### Finding the share of Ti replaced by Hf that gives Ti3MoN2 (Imm2) the right density

The question is which share of Ti replaced by Hf gives Ti3MoN2 (Imm2) a density of 9.6 g/cm³, within a tolerance of 0.3 g/cm³. Each step is a calculation with PBEsol, carried out in Quantum ESPRESSO 7.5. Runs are available at 0, 33.3, 50, 83.3 and 100 % and at no other settings.

The search begins at 83.3 %, where the result is 11.7 g/cm³. Since the value is too high and the direction is not yet known, a second run is made at 50 %. It yields 9.6 g/cm³. At 50 %, with 9.6 g/cm³, the target is reached after two runs.